Among 9 crystals of four elements, one with a minimum direct gap of 3.9 eV, within 0.1 eV, was sought. Candidates were calculated one after another with HSEsol in VASP 6.6.1. The calculations used structures relaxed beforehand with PBEsol. Each candidate's mean atomic mass was available in advance and is tabulated here.

```
candidate   structure  mean atomic mass (u)
ZnSnBi2O6          R3                    70
AlIn4Sb2P3         Cm                    82
NaTi2BiO6          R3                    42
Sc2GaInSe6         R3                    75
ZrHfSn2O8          Pm                    53
Si2GeSnO8          P2                    31
CaTi2PbO6        Cmcm                    44
ScAlBi2O6      P4/mmm                    59
CaZr2PbO6        Amm2                    53
```

Earlier results for crystals of four elements showed that those with a higher mean atomic mass mostly had a smaller minimum direct gap. This trend guided the choice of candidates.

For Si2GeSnO8, the first candidate, the result was 4.8 eV. Too high. A higher mean atomic mass was sought, and NaTi2BiO6, at 42 u, gave 4.0 eV. This was the crystal sought, and the search for 3.9 eV ended after two runs.